## Finding the strain along [11-20] under uniaxial stress at which BN (R3m) reaches a given uniaxial stress

To find the strain along [11-20] under uniaxial stress that gives BN (R3m) a uniaxial stress of −17.22 GPa within 2.00 GPa, I ran LDA calculations in Quantum ESPRESSO. The available settings for runs are -2, -1, +1 and +2 %, and no others.

Run one, at −1 %: −8.89 GPa. The value so far is too high. Since more stretching needs more tensile stress, the next run was −2 %, which gave −18.17 GPa. That is close enough to −17.22 GPa, so no further runs are needed.